## Screening of crystals that contain molybdenum for a target Young's modulus

Which of 12 crystals that contain molybdenum has a Young's modulus of 354 GPa, within 6 GPa, is examined here with PET-OMAD-S in UPET, the Young's modulus being calculated for one candidate at a time.

For each candidate, the formation energy obtained in earlier calculations is given in the table below.

```
candidate     structure  formation energy (eV/atom)
W2Mo5              C2/m                     -0.0024
Zr2WMoSi4Ge4       Pmm2                     -0.3453
PdMoGe            P-62m                     -0.1867
Mo2Si3Ge           Amm2                     -0.4935
MoSi2            P6_222                     -0.5763
NbMo          CsCl type                     -0.1085
Hf2NbMoN4         P-6m2                     -1.3463
TaW6Mo             R-3m                     -0.0450
HfNb2MoAs4         Pmm2                     -0.6971
Ti2MoCN2           Imm2                     -1.2101
ZrHf2MoN4         P-6m2                     -1.2841
NbMo2         CdI2 type                     -0.0712
```

Among crystals that contain molybdenum, a higher formation energy has been found in earlier results to go mostly with a lower Young's modulus, and the selection was guided accordingly. The first candidate is TaW6Mo, for which a Young's modulus of 289 GPa is obtained. The result lies below the target. Accordingly, Mo2Si3Ge, whose formation energy of -0.4935 eV/atom is lower, is calculated next and gives 358 GPa. This crystal meets the target within the tolerance and is thus the one being looked for.